This page follows a search among 13 films that contain gallium for an ionisation energy of 4.790 eV, within 0.070 eV. Each candidate gets its own PBEsol calculation in VASP 6.6.1. The table below lists the mean nearest-neighbour distance of each candidate from earlier calculations.

```
candidate            crystal structure                    film  mean nearest-neighbour distance (Å)
Ga5In3As2N10(11-20)                  –  8 Å, As at the surface                                 1.94
Ga4InSb4P(010)                      Cm                   6.4 Å                                 2.55
Ga4CdSb4S(11-20)                   R3m                   8.6 Å                                 2.55
Ga2InP3(100)                     I-4m2                   7.9 Å                                 2.37
GaP(10-10)                    wurtzite                  16.6 Å                                 2.33
AlGaIn2O6(11-20)                   R-3                  10.5 Å                                 1.93
Al3Ga2SbAs4(11-20)                 R3m                   6.1 Å                                 2.47
Ga3InAs2P2(010)                     Cm                   8.0 Å                                 2.39
Ga2InAs2P(100)                    Imm2                   8.1 Å                                 2.43
AlGaO3(001)                       C2/m                  11.1 Å                                 1.79
Ga3In2As4P(11-20)                  R3m                   4.1 Å                                 2.41
GaAl3N4(010)                        Cm                   7.8 Å                                 1.85
GaN(10-10)                           –  8 Å, Ga at the surface                                 1.87
```

For films that contain gallium, earlier results link a larger mean nearest-neighbour distance to a lower ionisation energy in most cases, and we pick candidates accordingly.

The first candidate is Ga2InP3(100), and its ionisation energy comes out as 5.211 eV.

We need a lower result, so we take Ga4InSb4P(010), with a larger mean nearest-neighbour distance of 2.55 Å. The calculation gives 4.744 eV.

That makes this crystal the one we want, and we stop here.